Finding the strain along [110] under uniaxial stress that gives Cu3AsS4 (P-43m) a chosen mean nearest-neighbour distance

The task is to find the strain along [110] under uniaxial stress at which Cu3AsS4 (P-43m) has a mean nearest-neighbour distance of 2.254 Å, to within 0.001 Å. The calculations use HSE06 in the unnamed plane-wave code. Only the following settings are available for runs: -2, -1, 0, +1 and +2 %.

At +1 %, the starting point, the result is 2.258 Å. Because stretching a crystal usually moves its atoms apart, a result that is too high points toward −1 %. Running at −1 %, we obtain 2.254 Å. Since this is within the tolerance, the search is finished after two runs.